The aim was a lattice parameter b of 3.5199 Å for Co2P (Pnma), within 0.0080 Å, by varying the share of P replaced by As. Calculations used PET-OMat-S in UPET 0.3.1. Only 0, 25, 75 and 100 % are available as settings for the runs.

At 75 %, the result is 3.5934 Å. Since the result is too high, we tried 25 % to see the trend. It gives 3.5177 Å. This meets the target within the tolerance. The search required two runs.